This memo describes a search for the pressure at which BeSe (zinc blende) has a linear thermal expansion coefficient at 300 K of 3.4 ×10⁻⁶/K, with a tolerance of 0.2 ×10⁻⁶/K. The calculations use PBEsol in VASP 6.6.1. Only the following settings can be evaluated: 0, 4, 8 and 12 GPa.

An initial run is made at 0 GPa and gives 6.8 ×10⁻⁶/K. With the first run at the limit of the range giving too high a value, the remaining settings all lie on one side of it. Of these, 4 GPa is taken next. The result is 5.3 ×10⁻⁶/K. From a straight line through the previous two points, the target should be reached at roughly 9.1 GPa. The next run, at 8 GPa, gives 4.3 ×10⁻⁶/K. A linear estimate from the last two runs places the target near 11.6 GPa. The run is therefore made at 12 GPa, the closest available setting, and gives 3.5 ×10⁻⁶/K. This meets the tolerance, and the search is complete after four runs.